We look among 11 crystals of space group F-43m that contain platinum for one whose bulk modulus equals 133.1 GPa to within 7.0 GPa. Each candidate in turn receives a PBEsol calculation in VASP 6.6.1. Previous calculations provide the formation energy of all candidates, and the following table summarizes them.

| candidate | formation energy (eV/atom) |
|---|---|
| RbKPtI6 | -0.97 |
| LiAgPtSn | -0.44 |
| Li2InPt | -0.56 |
| TiAlCuPt | -0.73 |
| LiAlPtSn | -0.56 |
| LiGaCdPt | -0.50 |
| LiInPtSn | -0.47 |
| TiCu4Pt | -0.28 |
| CsRbPtCl6 | -1.32 |
| Li2GaPt | -0.65 |
| LiTiFePt | -0.37 |

For crystals of space group F-43m that contain platinum, previous results indicate that formation energy and bulk modulus mostly rise together, so that a higher formation energy points to a higher bulk modulus. This serves as a guide in the search.

The first candidate is LiGaCdPt, and its bulk modulus comes out as 110.2 GPa. Since the result falls short of the target, the next candidate has a higher formation energy. We take LiAgPtSn (-0.44 eV/atom) and find 115.5 GPa. The value lies below the target. We therefore choose LiTiFePt, with a higher formation energy of -0.37 eV/atom, and obtain 136.3 GPa. The crystal therefore satisfies the condition, and the search stops here.